**Finding the share of Hf replaced by Zr that gives Hf3Ti3Al2Ni (Amm2) the wanted mean nearest-neighbour distance**

At what share of Hf replaced by Zr does the mean nearest-neighbour distance of Hf3Ti3Al2Ni (Amm2) come to 2.6590 Å, within 0.0006 Å? This is settled by calculations with VASP 6.6.1 using PBEsol. Only the settings 0, 33.3, 66.7 and 100 % are accessible to the calculations, which restricts the comparison to these points.

The opening run is made at 66.7 % and returns 2.6651 Å. This value is too high, and since a single run cannot show which direction to take, a second run is made at 0 %, giving 2.6543 Å. On a linear estimate the target lies at about 29 %, and at 33.3 %, the nearest setting available, one obtains 2.6589 Å. As this result falls within the tolerance around the target of 2.6590 Å, the search stopped at this point.